### How to find the share of Mg replaced by Zn that gives Mg2GeO4 (spinel) a wanted density

Our question is simple to state: what share of Mg replaced by Zn brings the density of Mg2GeO4 (spinel) to 5.8 g/cm³, to within 0.1 g/cm³? Calculations with rigid-ion Morse in LAMMPS will tell us. Runs are available at 0, 25, 50, 75 and 100 % and at no other settings.

To begin, we try 100 %. The result is 6.3 g/cm³.

The value from the first run, made at the end of the range, is too high. The remaining settings all lie on one side, so 50 % comes next. It yields 5.3 g/cm³.

A straight line through the last two runs reaches the target at about 75 %. The nearest available setting is 75 %, which gives 5.8 g/cm³.

This lies within the tolerance, so we are done.